From a set of 11 crystals of two elements, a crystal with a band gap of 0.54 eV, within 0.10 eV, is to be found by successive LDA calculations with the unnamed plane-wave code. The candidates are listed below together with their known mean atomic masses.

```
candidate   structure  mean atomic mass (u)
ScIr        CsCl type                118.59
WS2          P6_3/mmc                 82.65
AlNi3      Cu3Au type                 50.77
SrO         NiAs type                 51.81
RuSi        CsCl type                 64.58
PdSn4            Ccce                116.25
In2Bi           P-6m2                146.21
SiO2             Ama2                 20.03
NaSe         P6_3/mmc                 50.98
LiBr        CsCl type                 43.42
PdCl2            Pnnm                 59.11
```

Earlier results for crystals of two elements show that a higher mean atomic mass mostly goes with a smaller band gap, and this trend is used to guide the choice of candidates. Calculation of the first candidate, SiO2, gives 5.63 eV. The result lies above the target, and the next candidate is therefore PdSn4, whose mean atomic mass is higher at 116.25 u. A value of 0.00 eV is obtained. The result lies below the target, and the next candidate is therefore RuSi, whose mean atomic mass is lower at 64.58 u. A value of 0.00 eV is obtained. Since this result is too low, a crystal with a lower mean atomic mass is selected next: SrO, with 51.81 u, which gives 2.97 eV. From a straight line through the two most recent results, a mean atomic mass of about 62.26 u is expected to meet the target. PdCl2 (59.11 u) comes closest among those left and gives 0.54 eV. PdCl2 meets the target of 0.54 eV with 0.54 eV, after five runs.